### On the uniaxial strain along z required for a prescribed volume per atom of CsPbBr3 (cubic perovskite)

Calculations with PBEsol in the unnamed plane-wave code are used to find the uniaxial strain along z at which the volume per atom of CsPbBr3 (cubic perovskite) is 41.2 Å³, within 0.1 Å³. Calculations can be carried out only at 0, +0.6, +1.2, +1.8, +2.4 and +3 %.

The first run, at 0 %, gives 40.5 Å³. The current value is too low. It is known that stretching a crystal usually gives it more volume. The search therefore moves to +0.6 %, which yields 40.7 Å³. The change was in the right direction but insufficient, so the next run is made further on, at +1.2 %. It yields 41.0 Å³. A linear estimate from the last two runs gives about +1.60 %. Since +1.8 % is the nearest available setting, it is used next, yielding 41.2 Å³. With this result inside the tolerance, the search ends.